At which biaxial strain in the (100) plane does the density of W4TeSe6S (Cm) come to 9.32 g/cm³, within 0.02 g/cm³? Calculations with r2SCAN+D3(BJ), carried out in VASP 6.6.1, are used to answer this. Calculations can be carried out only at the following settings: -2.25, -1.5, -0.75 and 0 %.

Starting at 0 %, the calculation gives 9.09 g/cm³. It is known that stretching a crystal usually lowers its density. As the value so far is too low, the next setting lies on the side this indicates, and the run at -1.5 % gives 9.31 g/cm³. This is within the tolerance, and the search ends here.